**Searching crystals of space group P2_1 for a target minimum optical phonon frequency**

The target is a minimum optical phonon frequency of 118 cm⁻¹, within 4 cm⁻¹. There are 8 crystals of space group P2_1 to choose from. Candidates are calculated one by one, using PET-OMat-S in UPET 0.3.1. The table below shows the bulk modulus for each candidate. These values come from earlier calculations.

| candidate | bulk modulus (GPa) |
|---|---|
| GaFe2P | 153.17 |
| Fe2SiGe | 175.81 |
| MnCrAlSb | 115.00 |
| VCrSi2 | 174.53 |
| Pd2Sb2PCl | 74.94 |
| NiPtSiGe | 143.97 |
| Pd2Sb2PI | 78.15 |
| Pd2Sb2PBr | 81.35 |

Among crystals of space group P2_1, a higher bulk modulus mostly goes with a higher minimum optical phonon frequency. Earlier results show this. We use it to pick the next candidate.

1. The search begins with VCrSi2. The minimum optical phonon frequency is 163 cm⁻¹.
2. The result is above the target. A crystal with a lower bulk modulus is needed. NiPtSiGe has a bulk modulus of 143.97 GPa, and it gives 56 cm⁻¹.
3. A straight line through the last two results puts the target at a bulk modulus of about 161.68 GPa. Among the crystals left, GaFe2P comes nearest, at 153.17 GPa. It gives 138 cm⁻¹.

The search ends here without a match. The results so far and the guiding rule place the wanted bulk modulus between 143.97 GPa and 153.17 GPa. No untried candidate falls in that range. The closest result came from GaFe2P, with 138 cm⁻¹.